The aim is to find the biaxial strain in the (0001) plane that brings the band gap of YAlO3 (R-3) to 6.44 eV, with a tolerance of 0.01 eV. Runs were done with HSE06@PBE in GPAW. The crystal structures had been relaxed beforehand with PBEsol, a different method from the one used here. Only a fixed set of settings can be used for the runs, namely 0, +0.5, +1 and +1.5 %.

A first calculation was made at 0 %, giving 6.63 eV. +1 % was taken next, giving 6.51 eV. This follows because the first run, made at an extreme setting, was too high, so only settings on one side were left. The linear estimate based on the last two points is about +1.58 %. Since +1.5 % is the nearest setting that can be used, it was run next and yields 6.44 eV. This falls within the tolerance, so the search is complete after three runs.

All runs described above are listed below in the order in which they were carried out.

| strain (%) | band gap (eV) |
|---|---|
| 0 | 6.63 |
| 1 | 6.51 |
| 1.5 | 6.44 |